This search looked for the strain along [010] under uniaxial stress at which MoB (Cmcm) had a density of 8.605 g/cm³, within 0.006 g/cm³. All runs used r2SCAN in VASP 6.6.1. Runs could be carried out only at -1.6, -0.8, 0, +0.8 and +1.6 %.

Starting at 0 %, the calculation returned 8.579 g/cm³. The next setting followed from physics: stretching a crystal usually lowers its density. As the value was too low, we ran -1.6 %, which gave 8.639 g/cm³. From the last two runs, a linear estimate placed the target near -0.69 %. We used the closest available setting, -0.8 %, and obtained 8.609 g/cm³. This was within the tolerance, and the search ended there.